### Which biaxial strain in the (0001) plane gives Zn5Hg2TeS6 (R3m) the wanted volume per atom

Runs with PBEsol in Quantum ESPRESSO are used to locate the biaxial strain in the (0001) plane at which the volume per atom of Zn5Hg2TeS6 (R3m) equals 22.09 Å³, within 0.06 Å³. Available settings for the runs: -2, -1, 0, +1 and +2 %. No other values can be run.

Initial setting −1 %. Result: 21.78 Å³. The value is too low. Stretching a crystal usually gives it more volume, so the search moves to 0 %, which gives 22.06 Å³. That meets the target 22.09 Å³ within tolerance. Search stopped after two runs.